A crystal of specified maximum gap near the Fermi level from point defects in crystals that contain sulfur

Target: a maximum gap near the Fermi level of 0.284 eV within 0.040 eV, among 14 point defects in crystals that contain sulfur. Each candidate is calculated in turn with PBE+D3(BJ) in GPAW 26.7.0. Values of distance to the site's neighbours for the candidates, taken from earlier calculations:

| candidate | crystal structure | defect | mean distance to neighbours (Å) |
|---|---|---|---|
| Ga2CS | R3m | As-doped, cell of 28 atoms | 2.410 |
| In2SeS | P-6m2 | 25% Zn | 2.410 |
| Sn2SeS3 | Cm | Al-doped, cell of 24 atoms | 2.471 |
| BPS4 | I222 | 25% Ge | 2.218 |
| W2Mo2Se3S5 | P3m1 | Sb-doped, cell of 36 atoms | 2.734 |
| Ga2SeS | R3m | Sb-doped, cell of 28 atoms | 2.609 |
| WMoSe2S2 | P-3m1 | Ta-doped, cell of 36 atoms | 2.499 |
| WMoSeS3 | Pm | Br-doped, cell of 24 atoms | 2.630 |
| WS2 | R3m | 8.33% V | 2.356 |
| WSeS | P-6m2 | V-doped, cell of 24 atoms | 2.372 |
| Hf5Se2S8 | P-3m1 | I-doped, cell of 45 atoms | 2.948 |
| GaInSeS | R3m | Sb-doped, cell of 28 atoms | 2.617 |
| Mo2SeS3 | R3m | Ga-doped, cell of 24 atoms | 2.456 |
| ZrHfSe2S2 | P3m1 | N-doped, cell of 24 atoms | 2.063 |

In earlier results for point defects in crystals that contain sulfur, the maximum gap near the Fermi level is mostly smaller where the distance to the site's neighbours is larger. Candidates are chosen accordingly.

1. First candidate: WS2 with 8.33% V, giving 0.822 eV.
2. Too high. Next is Br-doped WMoSeS3, whose distance to the site's neighbours is larger at 2.630 Å, giving 0.592 eV.
3. Since the value is too high, the search moves to a larger distance to the site's neighbours: Sb-doped W2Mo2Se3S5 (2.734 Å), giving 0.250 eV.

The result is within the tolerance, and this crystal is the one sought.